# Setting the density of ZrNbV2Si4 (Pmm2) by pressure

At what pressure does the density of ZrNbV2Si4 (Pmm2) come to 5.604 g/cm³, to within 0.020 g/cm³? I looked for it with r2SCAN, run in VASP 6.6.1. The runs are limited to 0, 4, 8 and 12 GPa.

Starting at 12 GPa, I got 5.851 g/cm³. Right now the value is too high. Since pressure raises the density, I moved to 4 GPa. The value there is 5.600 g/cm³. That result meets the target within the tolerance. No further runs are needed.